**A target band gap among crystals that contain magnesium**

The runs below search 9 crystals that contain magnesium for one with a band gap of 6.916 eV, within 0.200 eV. Candidates are taken in turn, and each is calculated with r2SCANh in VASP. The calculations start from crystal structures that had previously been relaxed with PBE. The table below gives the mean atomic mass of each candidate, which was already known before the search began.

```
candidate          mean atomic mass (u)
MgCdTe2 (P-4m2)                    98.0
MgSnO3 (R32)                       38.2
MgCd5Te3S3 (Pm)                    88.8
CaMgAsBr (Pmm2)                    54.8
Mg2TiGeO6 (R3)                     26.5
MgCd2O3 (P3m1)                     49.5
MgZn2Se2S (P-3m1)                  57.5
MgAl2O4 (spinel)                   20.3
Ba2MgF6 (P-3m1)                    45.9
```

Since earlier results for crystals that contain magnesium show that those with a higher mean atomic mass mostly have a smaller band gap, the mean atomic mass served as a guide in choosing the next candidate. A first calculation, for MgZn2Se2S, returns 0.981 eV. Since the value lies below the target, the search moves to a lower mean atomic mass and takes Mg2TiGeO6 (26.5 u), which yields 4.517 eV. The result is too low. A crystal with a lower mean atomic mass is chosen next, namely MgAl2O4, with 20.3 u, and the calculation gives 6.795 eV. With this the search ended, since this crystal meets the target of 6.916 eV, after three runs in total.